This search looks for the biaxial strain in the (001) plane that gives SnPbTeSe (P4/mmm) a mean nearest-neighbour distance of 3.1436 Å. The tolerance is 0.0040 Å. Each run uses PBE in VASP. Only -3, -2, -1 and 0 % can be used. Other settings are not available for runs.

The opening run uses −2 %. It yields 3.1122 Å. So far the result is too low. Since stretching a crystal usually moves its atoms apart, the search moves to 0 %. That run gives 3.1571 Å. A linear estimate from the last two runs points to about −0.6 %. The closest setting that can be used is −1 %. The result there is 3.1440 Å. This lies within the tolerance. The search took three runs.